The goal is a Fermi velocity of 2.18 ×10⁵ m/s, within 0.10 ×10⁵ m/s, among 9 crystals of space group P-6m2. The candidates are calculated one by one with revPBE in GPAW. The geometries were taken from an earlier relaxation with PBE.

The following table lists the mean atomic mass of all candidates, which is already available.

```
candidate  mean atomic mass (u)
InCo2Sb                    88.6
InAgPCl                    72.3
InCuPCl                    61.2
LiInPCl                    47.0
Cr2BiP                     86.0
WMoSb2                    130.8
Fe2CoPd                    69.3
NaInPCl                    51.1
Cr2AsP                     52.5
```

To pick candidates, we rely on what earlier results for crystals of space group P-6m2 show: those with a higher mean atomic mass mostly also have a higher Fermi velocity. The search begins with WMoSb2, at 4.93 ×10⁵ m/s. The target lies below this value. The next crystal should have a lower mean atomic mass, and InAgPCl, at 72.3 u, is chosen. Its result is 5.33 ×10⁵ m/s. The result for InAgPCl moved away from the target, against the rule of thumb, so the mean atomic mass is clearly not all that counts. The search continues. Because the result is too high, we choose LiInPCl next, whose mean atomic mass of 47.0 u is lower. Its value is 2.22 ×10⁵ m/s. This crystal therefore fulfils the search, which ends after three runs.